## Biaxial strain in the (0001) plane required for a target volume per atom in Y2MgTe4 (P-6m2)

The aim was a volume per atom of 40.5 Å³ for Y2MgTe4 (P-6m2), with a tolerance of 0.1 Å³, reached by varying the biaxial strain in the (0001) plane. All runs were done in MACE at the MACE-MPA-0 level. Runs were available for -1, 0, +1 and +2 %, and only for these.

The search began at 0 %, which gave 41.0 Å³.

The value so far was too high. Because stretching a crystal usually gives it more volume, the next run used −1 %, which gave 40.4 Å³.

The search ended here, since the result was within the tolerance.

An interpolation between the runs placed exactly 40.5 Å³ near −0.83 %.